Searching crystals of space group F-43m for a wanted transverse speed of sound

The aim is to find, among 10 crystals of space group F-43m, one with a transverse speed of sound of 4.06 km/s, within 0.10 km/s. We calculate the transverse speed of sound for one candidate at a time with SevenNet-0 in SevenNet 0.13.0. Here is the mean nearest-neighbour distance for each candidate, taken from earlier calculations.

| candidate | mean nearest-neighbour distance (Å) |
|---|---|
| TiAlCoRu | 2.5928 |
| Zr6SnPbO8F12 | 2.2098 |
| MnIn4FeO8 | 2.1265 |
| TaNbW2 | 2.8088 |
| Al4CdCuO8 | 1.9563 |
| TiTaW2 | 2.7839 |
| HfNbFe4 | 2.5870 |
| MgZnAl4O8 | 1.9388 |
| ZnAl4CuO8 | 1.9382 |
| MgZnIn4S8 | 2.4977 |

Since earlier results for crystals of space group F-43m show a larger mean nearest-neighbour distance mostly going with a lower transverse speed of sound, the search follows that pattern when choosing candidates.

We start with Zr6SnPbO8F12, which gives 3.23 km/s. The result is below the target, so the next candidate should have a smaller mean nearest-neighbour distance. ZnAl4CuO8, with 1.9382 Å, comes out at 4.07 km/s. That matches the target of 4.06 km/s, so the search ends here.